Selecting from films with (001) faces by their ionisation energy

Here we search among 17 films with (001) faces for one with an ionisation energy of 8.766 eV, within 0.300 eV. Each candidate is calculated in turn with r2SCAN+D3(BJ)-ATM in the unnamed code. Before starting, we gather the band gaps of the candidates from earlier calculations, as shown in the table below.

\begin{tabular}{lrrr}
\hline
candidate & crystal structure & film & band gap (eV) \\
\hline
TaAlO4(001) & C2/m & 6.1 Å & 4.9 \\
CaSO4(001) & Cmcm & 10.5 Å & 6.3 \\
SiGeN2O(001) & P2\_1 & 4.8 Å & 2.9 \\
NbGaO4(001) & P2/c & 9.9 Å & 3.1 \\
Zr5Si5S4O16(001) & – & 13 Å, S at the surface & 1.7 \\
Mg4VO5(001) & I4/m & 8.5 Å & 0.4 \\
Li2TiF6(001) & P4\_2/mnm & 9.1 Å & 5.2 \\
ScVO4(001) & I4\_1/a & 7.9 Å & 2.8 \\
Mg4Zn3O7(001) & C2/m & 13.4 Å & 2.2 \\
ThGeO4(001) & I4\_1/a & 14.3 Å & 4.5 \\
Cs2O(001) & Pnnm & 10.5 Å & 0.7 \\
LaScO3(001) & Pnma & 8.5 Å & 4.1 \\
SiO2(001) & P4\_2/mnm & 8.1 Å & 3.5 \\
Zr5Si5Se4O16(001) & – & 13 Å, Se at the surface & 0.7 \\
LaBiO4(001) & C2/c & 4.1 Å & 1.6 \\
ScN(001) & rock salt & 11.3 Å & 0.4 \\
YSc2N3(001) & Cmcm & 11.7 Å & 0.5 \\
\hline
\end{tabular}

Within films with (001) faces, earlier results show the band gaps and ionisation energies mostly rising together, with a larger band gap usually meaning a higher ionisation energy. This is what guides our choice.

For the first candidate, YSc2N3(001), the calculation gives 3.384 eV.

The value is too low. Li2TiF6(001) has a larger band gap, namely 5.2 eV, so it comes next, giving 8.854 eV.

With this result inside the tolerance, the search has found its crystal after two runs.